The minimum direct gap of Al2GaAs2P (P3m1) depends on the strain along [0001] under uniaxial stress. The aim is a value of 1.168 eV, within 0.004 eV. The runs use PBE in GPAW. Calculations are available only at -1, -0.5, 0, +0.5 and +1 %.

Run 1 is at 0 % and gives 1.220 eV. The value so far is above the target. The direction of change is not yet known. A second run at -0.5 % gives 1.240 eV. A straight line through the last two runs reaches the target at about +1.30 %. The nearest available setting is +1 %. It gives 1.167 eV. The tolerance is met. The search took three runs in total.